For AgAu2Pt3 (Amm2), which share of Pt replaced by Pd brings the lattice parameter a to 4.766 Å, give or take 0.006 Å? We find out by running PBEsol in the unnamed plane-wave code. Calculations can be done at 0, 33.3, 66.7 and 100 % and at no other settings.

We start at 66.7 % and get 4.679 Å.
Too low so far. A second run at 0 %, to learn the direction, gives 4.762 Å.
That is within the tolerance, so the search ends here after two runs.